We search for the biaxial strain in the (0001) plane at which the band gap of ZnSe (wurtzite) reaches 2.174 eV within 0.008 eV, using HSE06@PBE calculations in GPAW. Before computing these values, we optimize the structures with PBE. The available settings are limited to -1, 0, +1 and +2 %.

The first run, at 0 %, gives 2.153 eV.

The result lies below the target, so we probe −1 % to see which way the value moves. This run gives 2.174 eV.

The result meets the target of 2.174 eV within the tolerance, so the search stops after two runs.